To find which of 12 crystals that contain aluminium reaches a shear modulus of 22.43 GPa (within 2.00 GPa), I calculated candidates one after the other using PET-OMAD-S in UPET 0.3.1.

Here is the formation energy for each candidate, taken from earlier calculations:

```
candidate,structure,formation energy (eV/atom)
LaY3Al8,P-4m2,-0.51
Zr4AlCd,P-6m2,-0.21
YAlGaN3,P3m1,-0.97
Al2GaSb2As,I-4m2,-0.20
Al2GaIn3Sb6,C2,-0.09
Al4SbAs2P,R3m,-0.35
Sc2AlInN4,C2/m,-1.26
Al5GaIn2As6N2,Cm,-0.36
Zn3Al2Pt3,R3m,-0.46
AlIn4Sb3As2,R3m,-0.12
YAlGaN3,P1,-1.22
AlIn2Sb2P,I-4m2,-0.11
```

The guide here was a trend from earlier results for crystals that contain aluminium, in which a higher formation energy mostly comes with a lower shear modulus.

YAlGaN3 (P1) came first and gave 67.65 GPa. That is too high, so the next candidate needed a higher formation energy: LaY3Al8, with -0.51 eV/atom. It gave 49.92 GPa. The value was above the target. Going to a higher formation energy meant AlIn4Sb3As2, at -0.12 eV/atom, which gave 22.25 GPa. This one fits, and the search ended after three runs.